### Search for the biaxial strain in the (001) plane that gives C (diamond) a target volume per atom

Sought: the biaxial strain in the (001) plane at which the volume per atom of C (diamond) reaches 5.905 Å³, within 0.020 Å³. This is answered by calculations with PBE in GPAW. Calculations are possible at -2, -1, 0, +1 and +2 % and at no other setting.

The search begins at 0 %, which gives 5.700 Å³. So far the result is too low. It is known that stretching a crystal usually gives it more volume. The next setting was therefore +1 %, which gave 5.801 Å³.

A straight line through the last two runs reaches the target at about +2.0 %. The nearest available setting, +2 %, gives 5.902 Å³. This is within the tolerance of the target, and the search ends.